**The biaxial strain in the (001) plane at which HfTi3O8 (Immm) reaches a given electronic permittivity**

We seek the biaxial strain in the (001) plane at which HfTi3O8 (Immm) has an electronic permittivity of 7.19, to within 0.01, and determine it with PBEsol calculations in VASP. Only a discrete set of settings can be examined here, namely 0, +0.75, +1.5 and +2.25 %.

The first run, at 0 %, gives 7.04. A value that is too low at the very edge of the range leaves only one side to search. Of the settings on that side, +1.5 % comes next. It gives 7.14. A straight line through the last two points meets the target at about +2.25 %. The nearest available setting, +2.25 %, yields 7.20. This lies within the tolerance of the target, so the search ends after three runs.

The table below lists every run described above, in the order in which it was made.

```
strain (%),electronic relative permittivity
0,7.04
1.5,7.14
2.25,7.20
```